The task is to find, among 13 crystals of two elements, a crystal with a maximum zone-centre phonon frequency without LO shift of 574 cm⁻¹, within 10 cm⁻¹. We calculate the maximum zone-centre phonon frequency without LO shift for one candidate after another, with r2SCAN+D3(BJ) in VASP. The following table gives the volume per atom for each candidate, as obtained in earlier calculations.

```
candidate    structure  volume per atom (Å³)
As2Se3            C2/m                 23.98
AgBr         rock salt                 23.60
HgO               Pnma                 16.22
TiSe2              R3m                 22.00
PI3               P6_3                 40.34
SnS2          P6_3/mmc                 22.70
BeBr2             Ibam                 26.40
CuN2          fluorite                  8.86
GaSb       zinc blende                 28.37
GaSe               R3m                 24.47
NiO2         CdI2 type                  9.71
BeS              P-3m1                 15.59
Mg3P2            P-3m1                 18.94
```

Among crystals of two elements, a larger volume per atom has mostly gone together with a lower maximum zone-centre phonon frequency without LO shift in earlier results. This helps us decide which candidate to try next.

The calculation for SnS2 comes first and gives 373 cm⁻¹.

We are below the target, and a crystal with a smaller volume per atom comes next: BeS, at 15.59 Å³. Its result is 593 cm⁻¹.

From a linear estimate based on the last two runs, the target should lie at a volume per atom near 16.20 Å³. The closest candidate left is HgO, with 16.22 Å³. Its result is 580 cm⁻¹.

Since this falls within the tolerance, this crystal is the answer, found after three runs.